**Which biaxial strain in the (001) plane brings Al2AsPO8 (I-4) to the set volume per atom**

For Al2AsPO8 (I-4), the biaxial strain in the (001) plane is varied until the volume per atom is 16.451 Å³ within 0.040 Å³. Each run is a PET-MAD-S 1.6 calculation in UPET 0.3.1. Possible settings: -1.2, 0, +1.2 and +2.4 % only.

The first run, at 0 %, gives 15.924 Å³. Stretching a crystal usually gives it more volume. With the current value too low, that points to +1.2 %, which gives 16.187 Å³.

A straight line through the last two runs reaches the target at about +2.4 %. The nearest available setting is +2.4 %, which gives 16.438 Å³. This is within the tolerance, so the search ends.